Adjusting the pressure to obtain a chosen minimum direct gap for KH (rock salt)

The question addressed by these GLLB-SC calculations in GPAW is at which pressure the minimum direct gap of KH (rock salt) equals 7.084 eV, within a tolerance of 0.030 eV. Structural relaxation was carried out in advance with PBEsol, and the values were calculated for those structures. Runs can be performed at 0, 1.5, 3 and 6 GPa, and at no settings in between.

The search begins at 0 GPa, with a result of 7.636 eV. The opening run sat at one end of the available settings, and the value it produced was too high. The remaining candidates all lie on one side, so 3 GPa comes next. Its result is 7.350 eV.

According to a straight line through the previous two runs, the target lies at about 5.8 GPa. At 6 GPa, the setting closest to this, the calculation gives 7.091 eV. The result lies within the tolerance, and the search is complete after three runs.